The aim is to identify, among 10 crystals that contain sulfur, a crystal whose minimum direct gap is 2.84 eV within 0.10 eV. Calculations with PW91 in FLEUR MaX-R8.1 are performed on one candidate at a time. The crystal structures used in these calculations had previously been relaxed with LDA. The candidates and their known values of the mean atomic mass are presented in the following table.

```
candidate	structure	mean atomic mass (u)
Pb3TeSeS	P3m1	143.4
K2S	antifluorite	36.8
HgPbS2	R3m	118.0
CdPbS2	R3m	95.9
FeS2	Pnnm	40.0
Ga2S3	Imm2	47.1
Pb5SeS4	I4/mmm	124.3
Mg3SeS2	P-3m1	36.0
ZnAlBiS4	I-4	61.4
Cd3SeS2	P3m1	80.1
```

The choice of candidates rests on earlier findings for crystals that contain sulfur, according to which their mean atomic masses and minimum direct gaps mostly vary in opposite directions. Starting with Pb5SeS4, the calculated minimum direct gap amounts to 0.16 eV. Since the value falls short of the target, the search turns to a crystal with a lower mean atomic mass, namely Mg3SeS2 (36.0 u). The result is 3.10 eV. According to a straight line through the two most recent results, the target corresponds to a mean atomic mass of about 43.8 u. The candidate closest to this value is Ga2S3, with 47.1 u, and it produces 1.70 eV. Joining the last two results by a straight line indicates a mean atomic mass of roughly 38.1 u for the target. The nearest remaining candidate is K2S (36.8 u), which gives 2.89 eV. This crystal thus satisfies the condition of the search, which ends here.